Tuning the band gap of CsRbSn2Br6 (P4/mmm) through the biaxial strain in the (100) plane

The question addressed by these HSE06@PBE calculations in GPAW is at which biaxial strain in the (100) plane the band gap of CsRbSn2Br6 (P4/mmm) equals 1.02 eV, within a tolerance of 0.01 eV. The calculations start from structures that had previously been relaxed with r2SCAN. Only the settings 0, +1, +2 and +3 % were available for the runs.

The first run, at 0 %, gives 0.95 eV. The opening run sat at one end of the available settings, and the value it produced was too low. The remaining candidates all lie on one side, so +1 % comes next. Its result is 1.02 eV. This is within the tolerance of the target, so the search ends here.